Finding the biaxial strain in the (0001) plane at which W2C (P-31m) reaches a target density

At which biaxial strain in the (0001) plane does the density of W2C (P-31m) reach 17.326 g/cm³, within 0.020 g/cm³? This section answers the question with PBEsol calculations in ABINIT 10.8.3. Calculations are available only at -2.25, -1.5, -0.75 and 0 %.

Beginning at 0 %, the calculation returns 16.993 g/cm³. It is known that stretching a crystal usually lowers its density. Given a result that is too low, the search continued with −1.5 %, which gave 17.236 g/cm³. A straight line through the previous two results crosses the target at about −2.06 %. Taking the nearest available setting, −2.25 %, yields 17.331 g/cm³. This result, 17.331 g/cm³ at −2.25 %, meets the target of 17.326 g/cm³, so the search ends after three runs.

Every run mentioned above appears in the following table, ordered as the runs were carried out.

| strain (%) | density (g/cm³) |
|---|---|
| 0 | 16.993 |
| −1.5 | 17.236 |
| −2.25 | 17.331 |